Searching crystals of space group Cm for a target formation energy

The question is which of 12 crystals of space group Cm reaches a formation energy of −1.363 eV/atom, with a tolerance of 0.060 eV/atom. PBEsol calculations in Quantum ESPRESSO 7.5 test one candidate at a time.

Already available for each candidate is its mean atomic mass, as follows.

| candidate | mean atomic mass (u) |
|---|---|
| Zn5CdO6 | 44.61 |
| MgZnO2 | 30.42 |
| In7AsP6 | 76.04 |
| FeCo4Pd | 66.33 |
| Sc3Al2BN6 | 23.64 |
| Zr2Hf4P5C | 88.61 |
| AlGa2In2As3P2 | 68.28 |
| Al2Ga5As6N | 61.87 |
| Ga5BP6 | 45.44 |
| V2W2B3C | 64.25 |
| AlBAs2 | 46.91 |
| Ge2BiSbTe5 | 123.78 |

Among crystals of space group Cm, a higher mean atomic mass mostly goes with a higher formation energy, according to earlier results. The choice of candidate follows this.

The search starts with AlBAs2, which gives 0.135 eV/atom. The result is too high. Next is Sc3Al2BN6, whose mean atomic mass is lower at 23.64 u, and it gives −1.353 eV/atom. Its result matches the target of −1.363 eV/atom within the tolerance, and the search stops after two runs.